At which biaxial strain in its plane does the film height of WSeS (single layer) come to 3.19 Å, within 0.01 Å? The question is addressed by calculations with rSCAN, carried out in GPAW 26.7.0. Runs can be carried out at -1.5, 0, +1.5 and +3 %, and at no other settings.

At 0 %, the initial calculation yields 3.22 Å. With the result above the target and no direction yet known, a second run at +3 % is needed. It gives 3.15 Å. According to a linear estimate from the last two runs, the target lies at about +1.3 %. A run at the nearest available setting, +1.5 %, gives 3.19 Å. The result is close enough to the target value of 3.19 Å, so the search ends after three runs.

Listed in the table that follows are all of the runs discussed above, from first to last.

```
strain (%)  height (Å)
0                 3.22
3                 3.15
1.5               3.19
```